Which of the 9 crystals that contain boron has a formation energy of 0.58 eV/atom, within 0.04 eV/atom? We calculate the formation energy of one candidate after another with LDA in GPAW. Earlier calculations provide the volume per atom for each of the candidates, which we collect in the table below.

```
candidate	volume per atom (Å³)
LiB (NiAs type)	10.295
Ta3B2 (P4/mbm)	12.112
In2BP3 (I-4m2)	19.532
BN (Fmm2)	8.625
InB2As2P (P3m1)	16.618
GaB2SbAs2 (I-4m2)	17.488
ScB2C2 (P4/mbm)	8.620
GaBP2 (P-6m2)	19.934
ZrNbB4 (P6/mmm)	9.331
```

Within crystals that contain boron, those with a larger volume per atom have in earlier results mostly shown a higher formation energy, so the volume per atom serves as a guide when choosing among the candidates.

The first candidate is ZrNbB4, whose formation energy comes out at -0.96 eV/atom. As this falls short, the next choice is GaBP2, whose volume per atom of 19.934 Å³ is larger, and its result is 0.58 eV/atom. The search is thus finished after two runs, since this crystal is the one we set out to find.